The task is to find, among 12 crystals that contain gallium, a crystal whose minimum direct gap is 4.7 eV within 0.2 eV. Calculations with HSE06 in the unnamed plane-wave code treat one candidate after another. The structures used here had first been relaxed with PBE.

The candidates and their known mean atomic masses are as follows.

```
candidate              mean atomic mass (u)
AlGaO3 (Cm)                            28.9
Ga2AsP (P-4m2)                         61.3
Al2Ga3AsP4 (R3m)                       46.2
GaSb (zinc blende)                     95.7
GaN (P6_3/mmc)                         41.9
Ga2AsP (R3m)                           61.3
Sc3Ga2N5 (I4/mmm)                      34.4
Ba2GaPO6 (Pmm2)                        47.1
GaAgAsCl (I2_12_12_1)                  72.0
GaIn4As5 (I-4m2)                       90.4
AlGa5As6 (R3)                          68.8
La2ScGaO6 (P-6m2)                      48.8
```

The choice of candidate follows a pattern seen earlier for crystals that contain gallium. Where the mean atomic mass is higher, the minimum direct gap is mostly smaller.

The calculation for GaN, the first candidate, gives 2.3 eV.

Since the value falls short of the target, AlGaO3 follows, with a lower mean atomic mass of 28.9 u. It yields 4.9 eV.

That settles the search: this crystal is the one wanted.